The search covers 10 crystals that contain germanium. For each candidate, VASP 6.6.1 calculates the effective hole mass with PBEsol. The target is 0.16 mₑ, with a tolerance of 0.03 mₑ.

Each candidate has a minimum direct gap from earlier calculations. These values are collected in the following table.

| candidate | structure | minimum direct gap (eV) |
|---|---|---|
| Ge7C5 | R3 | 0.662 |
| ZrSiGeN4 | I2_12_12_1 | 2.911 |
| MgGeP2 | I-42d | 1.292 |
| Si9Ge | I-4m2 | 0.403 |
| HfSi2Ge4SnO16 | Cm | 2.080 |
| Ge2Pb3Te5 | R-3m | 0.538 |
| Cs2Ge2Br3Cl3 | P-4m2 | 0.444 |
| Ca2SiGeO6 | Fm-3m | 2.096 |
| TiGeO3 | Amm2 | 2.285 |
| Si7Ge5 | Pmm2 | 0.386 |

For crystals that contain germanium, earlier results show a trend. Where the minimum direct gap is larger, the effective hole mass is mostly larger. The choice of candidates follows this trend.

1. The first calculation is for Si9Ge. The effective hole mass is 0.21 mₑ.
2. This result is too high. The next candidate therefore has a smaller minimum direct gap. It is Si7Ge5, with a minimum direct gap of 0.386 eV. Its result is 0.15 mₑ.

With 0.15 mₑ, Si7Ge5 meets the target. In total, two runs were made.